# Search over pressure for a target lattice parameter b of Ga3InO6 (Cm)

For Ga3InO6 (Cm), I searched for the pressure that brings the lattice parameter b to 3.13 Å ± 0.01 Å. All runs used GFN1-xTB in tblite. My runs are restricted to a fixed set of settings, namely 0, 2.5, 5 and 7.5 GPa.

Starting point: 0 GPa, result 3.15 Å. The last value was too high. Because pressure usually shortens the lattice parameters, I chose 2.5 GPa for the next run, and it gave 3.13 Å. The result lies within the tolerance of the target, so no further runs are needed.